Target: a volume per atom of 10.775 Å³, within 0.600 Å³. Candidates: 15 crystals that contain scandium. I calculate them one by one with MACE-MPA-0, in MACE.

The mean atomic mass of each candidate is already known:

| candidate | structure | mean atomic mass (u) |
|---|---|---|
| ScTaFe | Fmmm | 93.92 |
| Sc4BN5 | R-3m | 26.07 |
| ScInO3 | cubic perovskite | 41.55 |
| ScBiO3 | P3m1 | 60.39 |
| Sc2ZrRu3P3 | Amm2 | 64.14 |
| YScGa2O6 | R3 | 36.93 |
| ScNbPb2O6 | P4/mmm | 64.83 |
| ScAlGaInO6 | R3 | 35.25 |
| ScCuTe2 | P3m1 | 90.93 |
| ScBi | rock salt | 126.97 |
| BaSc2ZrO6 | P2_1/c | 41.45 |
| LaScB6C6 | R3m | 22.91 |
| KScNb2O6 | P4/mmm | 36.59 |
| Li3ScMo2As2O14 | P-1 | 28.70 |
| RbMg4ScAs4 | P2/m | 52.73 |

Among crystals that contain scandium, a higher mean atomic mass has mostly gone with a larger volume per atom in earlier results. This guides my choice. First candidate: BaSc2ZrO6. Result: 15.804 Å³. The result is above the target, so the next pick has a lower mean atomic mass. That is LaScB6C6, with 22.91 u, and it gives 9.604 Å³. A straight line through the last two results puts the target at a mean atomic mass of about 26.41 u. Of those left, Sc4BN5 comes nearest, at 26.07 u. It gives 10.443 Å³. That matches 10.775 Å³, so the search ends here.